For TiAl (P4/mmm), the biaxial strain in the plane normal to [001] giving a volume per atom of 15.96 Å³ within 0.03 Å³ is sought through r2SCAN calculations in the unnamed plane-wave code. The accessible settings are limited to -3.22, -3.08, -1.83, -0.52, 0, +1.05, +1.75, +2.58 and +3.36 %.

We start at +1.05 % and obtain 16.24 Å³. At this stage the result is too high. It is known that stretching a crystal usually gives it more volume. The search therefore moves to -0.52 %, which yields 15.98 Å³. The result agrees with the target of 15.96 Å³ within the tolerance, and the search is complete.